# Finding the biaxial strain in the (100) plane that gives AlWO4 (C2/m) a chosen band gap

The biaxial strain in the (100) plane is varied until the band gap of AlWO4 (C2/m) comes to 0.93 eV, within 0.01 eV. The runs use LDA in SIESTA 5.4.2. The structures come from an earlier relaxation with HSE06. Runs can only be done at 0, +1, +2 and +3 %.

Starting at 0 %, the calculation gives 1.04 eV.

The result of the first run, taken at an end of the available settings, is too high. This leaves the settings on one side only. With +2 %, the calculation gives 0.98 eV.

A linear estimate from the last two runs points to about +3.7 %. The closest setting on offer is +3 %. It gives 0.93 eV.

That meets the target within the tolerance, so the search finishes with three runs.